## Selection of crystals of space group I-4 that contain nitrogen by volume per atom

The search looked for a volume per atom of 11.35 Å³, within 0.20 Å³, among 14 crystals of space group I-4 that contain nitrogen. Each candidate was calculated in turn in UPET 0.3.1 at the PET-OMat-S level. For all candidates, the mean atomic mass was known beforehand:

```
candidate  mean atomic mass (u)
Si2GeSnN4                    38
AlNO4                        17
AlGaIn2N4                    48
Al2GaInN4                    37
ZrHf5N8                      78
SnC5N8                       21
ScAl2InN4                    34
TiSi5N8                      21
ZrSi4GeN8                    28
MgSi2GeN4                    26
MgGa2GeN4                    37
Si5GeN8                      23
HfC5N8                       25
SiGe5N8                      36
```

Earlier results for crystals of space group I-4 that contain nitrogen showed that those with a higher mean atomic mass mostly had a larger volume per atom, and this guided the choice of candidates.

First, Si5GeN8 was taken, giving a volume per atom of 10.06 Å³. Too low. The search moved to a higher mean atomic mass and chose SiGe5N8, at 36 u, which gave 11.31 Å³. The search ended here, since this was the crystal that had been sought.